This workflow searches 13 crystals of three elements for one whose maximum zone-centre phonon frequency without LO shift equals 179.74 cm⁻¹ to within 20.00 cm⁻¹, calculating candidates one after another with LDA in CP2K. For each candidate, the volume per atom is known from previous calculations. The values are as follows.

| candidate | structure | volume per atom (Å³) |
|---|---|---|
| Al2SbP | R-3m | 18.9 |
| Al3P2N | I-4m2 | 16.1 |
| Al2TeSe | P6_3mc | 27.1 |
| BiSb3S6 | R3m | 23.1 |
| Hg4TeSe3 | Pmm2 | 29.5 |
| Ni3Sn2Bi2 | Cm | 18.4 |
| ScAlO3 | R3c | 9.4 |
| AlCuTe2 | P3m1 | 26.6 |
| YAlN2 | R-3m | 11.0 |
| ZnCd3Se4 | Pm | 26.0 |
| Y2BiO2 | I4/mmm | 19.0 |
| YAlN2 | P-6m2 | 13.5 |
| Ga2SbP | R-3m | 19.4 |

Since, among crystals of three elements, the maximum zone-centre phonon frequency without LO shift has mostly been lower where the volume per atom is larger, the workflow takes this into account when choosing the next candidate.

Starting the search, ScAlO3 is calculated first and gives 715.43 cm⁻¹. Since the result lies above the target, a crystal with a larger volume per atom is taken next: Al2TeSe, at 27.1 Å³, which gives 447.18 cm⁻¹. This is too high, so the next candidate should have a larger volume per atom. The choice is Hg4TeSe3, whose volume per atom is 29.5 Å³, and it gives 177.73 cm⁻¹. This crystal satisfies the target within the tolerance, which ends the search after three runs.